# Finding the uniaxial strain along z at which Re (hcp) reaches a target pressure

The aim is to find the uniaxial strain along z at which Re (hcp) has a pressure of -8.7 GPa, to within 0.6 GPa. I use PBE in the unnamed code. Runs are available at -3, -2.5, -2, -1.5, -1, -0.5, +0.5, +1, +2, +2.5 and +3 % and at no other settings.

The first run, at +3 %, gives -9.8 GPa.

Result so far: too low. It is known that stretching a crystal lowers the pressure in it, which points to +0.5 %. That run gives -1.8 GPa.

From a straight line through the last two points, the target lies at roughly +2.66 %. I use +2.5 % and get -8.3 GPa.

That is within the tolerance, so the search ends here.